The question is at which share of P replaced by N the density of GaP (zinc blende) reaches 4.2 g/cm³, within 0.1 g/cm³. It is answered by LDA calculations in SIESTA. Only the settings 0, 25, 50, 75 and 100 % can be used for the runs.

The search is started at 50 %, where 5.0 g/cm³ results.
Too high a value is found, but one run does not show the direction. A second run at 25 % gives 4.6 g/cm³.
The linear estimate from the last two runs is about 0 %. At 0 %, the closest setting available, 4.2 g/cm³ is obtained.
With this, the target of 4.2 g/cm³ is met within the tolerance, and the search is ended.